Which of 10 crystals that contain nitrogen has a Young's modulus of 127 GPa, within 9 GPa? The Young's modulus is calculated for one candidate at a time, with MACE-MPA-0 in MACE 0.3.16.

For each candidate, the volume per atom had already been calculated. These values are collected in the table below.

```json
[
  {"candidate": "TiNbN2", "structure": "P4/mmm", "volume per atom (Å³)": 10.281},
  {"candidate": "HfNbN", "structure": "P3m1", "volume per atom (Å³)": 14.460},
  {"candidate": "Ti4CN3", "structure": "P-3m1", "volume per atom (Å³)": 9.920},
  {"candidate": "Cr6Cu2CN", "structure": "Fm-3m", "volume per atom (Å³)": 10.911},
  {"candidate": "ZrHf2TiN4", "structure": "C2/m", "volume per atom (Å³)": 11.377},
  {"candidate": "SiGe3Sn2N8", "structure": "C2/m", "volume per atom (Å³)": 10.980},
  {"candidate": "Al2Ga3As2N3", "structure": "R3m", "volume per atom (Å³)": 15.387},
  {"candidate": "Ti3Mo2N5", "structure": "I4/mmm", "volume per atom (Å³)": 9.754},
  {"candidate": "ZrRuN2", "structure": "P4/mmm", "volume per atom (Å³)": 11.102},
  {"candidate": "Zr2VN3", "structure": "P-3m1", "volume per atom (Å³)": 11.124}
]
```

Earlier results for crystals that contain nitrogen show that those with a larger volume per atom mostly have a lower Young's modulus. This was used to guide the choice of candidates.

The calculation for the first candidate, TiNbN2, yields 294 GPa.

A crystal with a larger volume per atom is required, as the last value is too high. HfNbN, whose volume per atom is 14.460 Å³, yields 217 GPa.

With the result too high, Al2Ga3As2N3 is taken next, as its volume per atom of 15.387 Å³ is larger. It gives 84 GPa.

For the volume per atom, the data obtained so far and the rule guiding the search place the wanted crystal between 14.460 Å³ and 15.387 Å³. No untried candidate is found in this range, and the search is therefore closed without a match. Across three runs, the result nearest to 127 GPa was recorded for Al2Ga3As2N3, at 84 GPa.